Finding a target band gap among crystals that contain sulfur

Goal: a band gap of 1.423 eV, within 0.070 eV. Candidates: 10 crystals that contain sulfur. Method: PBEsol in VASP, one candidate per run.

From earlier calculations, the formation energy of each candidate is known:

```
candidate  structure  formation energy (eV/atom)
Zn3SeS2           Cm                      -0.757
Cd2SnTeS2       Imm2                      -0.389
Ge2SeS        Pmc2_1                      -0.239
Rb2S        P6_3/mmc                      -0.966
Cu3S2           P4mm                      -0.147
NaBiS2      I4_1/amd                      -0.751
Cd4TeSeS2       Pmmm                      -0.393
TiP2S6          Fdd2                      -0.611
HfCu2HgS4      I-42m                      -0.643
LiPS2          P-3m1                      -0.510
```

Earlier results for crystals that contain sulfur show that a higher formation energy mostly goes with a smaller band gap. This guides the choice. We start with Cd4TeSeS2. The result is 0.000 eV. This is too low. So the next crystal should have a lower formation energy. We take Rb2S, with formation energy -0.966 eV/atom. It gives 2.043 eV. From a straight line through the two most recent points, a formation energy of about -0.792 eV/atom is expected to meet the target. Among those left, Zn3SeS2 (-0.757 eV/atom) is nearest, and its result is 1.677 eV. A straight line through the last two results reaches the target at a formation energy near -0.612 eV/atom. The closest candidate still left is TiP2S6 (-0.611 eV/atom), which gives 1.391 eV. So the search ends with this crystal, close enough to 1.423 eV.